Among 10 crystals of space group P3m1, one is sought whose Debye temperature lies within 10.00 K of 632.90 K. Candidates are calculated one after the other, using MACE-MPA-0 in MACE.

The table lists the mean nearest-neighbour distance of each candidate, taken from earlier calculations.

| candidate | mean nearest-neighbour distance (Å) |
|---|---|
| V3Al2MoN2 | 2.19 |
| Al2SbAs | 2.53 |
| CrCoAsP | 2.32 |
| Ti2NbCN2 | 2.13 |
| Ga4In4As5P3 | 2.51 |
| AlGa3In4P8 | 2.44 |
| Nb3CrMoN5 | 2.18 |
| Ga6As3P2N | 2.32 |
| Si6GeSn2C7 | 1.98 |
| TiNb4CN4 | 2.21 |

The choice is guided by earlier results for crystals of space group P3m1. In these, a larger mean nearest-neighbour distance mostly comes with a lower Debye temperature.

The first run is for AlGa3In4P8. Its Debye temperature is 334.31 K.

This is too low. A crystal with a smaller mean nearest-neighbour distance is next: Ti2NbCN2, with 2.13 Å. It gives 778.29 K.

A straight line through the last two results puts the target at a mean nearest-neighbour distance of about 2.23 Å. Of the candidates left, TiNb4CN4 comes nearest, with 2.21 Å. It gives 603.52 K.

A linear estimate from the last two results gives a mean nearest-neighbour distance of about 2.20 Å. The closest remaining candidate is V3Al2MoN2, at 2.19 Å. The result is 588.25 K.

V3Al2MoN2 did not behave as the rule of thumb expects. Its result went further from the target. So the mean nearest-neighbour distance alone does not decide. Since the result is too low, the next candidate has a smaller mean nearest-neighbour distance. This is Nb3CrMoN5, with 2.18 Å. Its result: 634.91 K.

The target is met by Nb3CrMoN5, whose value is 634.91 K.